Searching crystals that contain titanium for a given bulk modulus

Calculations with PET-OMat-S in UPET, done one candidate at a time, were used to find which of 13 crystals that contain titanium has a bulk modulus of 145 GPa, within 4 GPa. Each candidate already has a calculated formation energy from earlier work. These are the values:

| candidate | structure | formation energy (eV/atom) |
|---|---|---|
| TiTaAl2 | I4/mmm | -0.327 |
| Ti3VSi8 | Cm | -0.490 |
| ZrTiSiGe | Pmmm | -0.516 |
| Li2TiAu | P4/mmm | -0.044 |
| TiTaRu2 | P4/mmm | -0.534 |
| TiAl6W | C2/m | -0.288 |
| Ti2RuMo | Heusler | -0.382 |
| Ti2V2Si4As3P | I4mm | -0.533 |
| Ti2NbCN2 | P3m1 | -1.298 |
| TiTaAl3Ni3 | R3m | -0.408 |
| Ti2NbAlRu4 | R-3m | -0.676 |
| TiCo | CsCl type | -0.396 |
| Ti3NbSi4Ge4 | C2 | -0.469 |

Previous results for crystals that contain titanium say that a higher formation energy mostly means a lower bulk modulus, at least within this group. The search relies on that. Starting with TiAl6W, the bulk modulus comes out as 123 GPa. That is below target. Next is TiTaAl3Ni3, with a lower formation energy of -0.408 eV/atom. Result: 145 GPa. This crystal meets the target within the tolerance. Total: two runs.